Picking a crystal by its Debye temperature from crystals of four elements

Which of 14 crystals of four elements has a Debye temperature of 465.88 K, within 20.00 K? We calculate the Debye temperature for one candidate at a time, with PBEsol in the unnamed plane-wave code.

Here is the mean nearest-neighbour distance of each candidate, as found in earlier calculations.

| candidate | structure | mean nearest-neighbour distance (Å) |
|---|---|---|
| YScTa2O8 | C2 | 1.95 |
| Al2Ga2Sb3As | Cm | 2.55 |
| AlGaSbP | Pm | 2.46 |
| Mg2VGaP4 | I-4 | 2.34 |
| Hf2TaC2N | P-3m1 | 2.25 |
| Al2GaInS6 | R3 | 2.40 |
| Hg5TeSeS3 | R3m | 2.59 |
| NbVBC | R3m | 2.14 |
| Nb2WCN2 | P-6m2 | 2.18 |
| AlGaAg2S4 | I-4 | 2.33 |
| TiRuWC | P-6m2 | 2.24 |
| AlGa3Bi2As2 | Cmm2 | 2.55 |
| Ca3La3CdPb | R-3m | 3.48 |
| Mg2Zn2CdS5 | Imm2 | 2.39 |

In earlier results for crystals of four elements, the Debye temperature mostly falls as the mean nearest-neighbour distance rises, so a larger mean nearest-neighbour distance points to a lower Debye temperature. This guides our choice.

The calculation for Hg5TeSeS3, the first candidate, gives 148.97 K. Since the value is too low, the next candidate has a smaller mean nearest-neighbour distance: YScTa2O8 with 1.95 Å, giving 453.15 K. So this is the crystal we wanted, found after two runs.